The maximum zone-centre phonon frequency without LO shift of B2PN (R3m) should come to 936 cm⁻¹, within 1 cm⁻¹. I searched for the biaxial strain in the (0001) plane that does this, using SevenNet-0 in SevenNet. Keep in mind that the settings are limited to 0, +1, +2 and +3 %.

The first run, at +1 %, gave 919 cm⁻¹.
That was below the target, and one run can't show the direction. A second run at +2 % gave 912 cm⁻¹.
The result moved the wrong way. So the next run was at 0 %, on the other side. It gave 936 cm⁻¹.
This lies within the tolerance of the target. The search took three runs.

The table below lists every run in order.

```json
[
  {"strain (%)": 1, "max. phonon at Γ, no LO shift (cm⁻¹)": 919},
  {"strain (%)": 2, "max. phonon at Γ, no LO shift (cm⁻¹)": 912},
  {"strain (%)": 0, "max. phonon at Γ, no LO shift (cm⁻¹)": 936}
]
```